# Which of the films that contain zinc comes closest to the wanted ionisation energy

The search concerns 10 films that contain zinc. The aim is to find one with an ionisation energy of 5.2 eV ± 0.1 eV, calculating the candidates one at a time with PBEsol in GPAW. Prior to the calculations, each structure was relaxed using r2SCAN. Earlier calculations provide the following band gap for the candidates.

```
candidate         crystal structure    film  band gap (eV)
ZnHgTeSe(11-20)                P3m1   6.5 Å           1.39
ZnSe(10-10)                wurtzite   6.9 Å           1.90
ZnHg2Te3(010)                  Imm2  13.8 Å           0.61
ZnCdO2(11-20)                  P3m1  10.1 Å           0.62
Zn2BeTeS2(010)                 Imm2   5.9 Å           1.10
ZnHgS2(10-10)                P6_3mc   3.4 Å           1.41
ZnHgSeS(11-20)                  R3m   8.1 Å           1.22
Zn2BeS3(11-20)                 P3m1   5.5 Å           2.61
ZnWO4(010)                     P2/c  11.4 Å           2.84
ZnBeCdSe3(11-20)               P3m1   4.0 Å           2.69
```

The choice is guided by earlier results for films that contain zinc. In these, a larger band gap mostly accompanies a higher ionisation energy.

The calculation for Zn2BeS3(11-20), the first candidate, yields 6.3 eV. To bring the value down, a candidate with a smaller band gap is taken: ZnHgSeS(11-20), at 1.22 eV. The result is 5.7 eV. A value above the target calls for a smaller band gap. The choice is ZnHg2Te3(010), whose band gap is 0.61 eV, and its result is 5.0 eV. A straight line through the last two results puts the target at a band gap of about 0.78 eV. Of the remaining candidates, ZnCdO2(11-20) is nearest, with 0.62 eV. It gives 5.7 eV. The search yields no result. By the rule of the search and the values obtained so far, the required band gap is between 0.61 eV and 0.62 eV. The candidates not yet tried all fall outside this range. The closest value, 5.0 eV, belongs to ZnHg2Te3(010).